## Strain normal to the plane of HfO2 (P4_2/nmc) as a function of biaxial strain in the (100) plane

The question is which biaxial strain in the (100) plane brings the strain normal to the plane of HfO2 (P4_2/nmc) to 2.09 %, within 0.20 %. It is answered with revTPSS in VASP 6.6.1. Values are available at -2.4, -1.2, +1.2 and +2.4 %. Other settings have no entries.

First run: at +1.2 %, -0.96 %. So far the result is too low. We know that a crystal that is stretched in a plane usually gets thinner across it. This points to -1.2 %, which gives 0.98 %. A linear estimate from the last two runs gives about -2.6 %. We run at the nearest setting, -2.4 %, and get 2.00 %. The result is within the tolerance, so no further run is needed.